The search determines the biaxial strain in the (010) plane at which the mean nearest-neighbour distance of IrRu3O8 (Cmmm) reaches 1.9524 Å to within 0.0020 Å, using r2SCAN calculations in VASP. Values exist only at -2, -1, 0, +1 and +2 %, with no intermediate settings.

Run one, at 0 %, gives 1.9440 Å. The result is too low, and because stretching a crystal usually moves its atoms apart, the correction points toward +2 %. The run there gives 1.9602 Å. A straight line through the last two runs reaches the target at about +1.0 %, and the nearest available setting, +1 %, gives 1.9521 Å. This is within the tolerance of the target, and the search ends.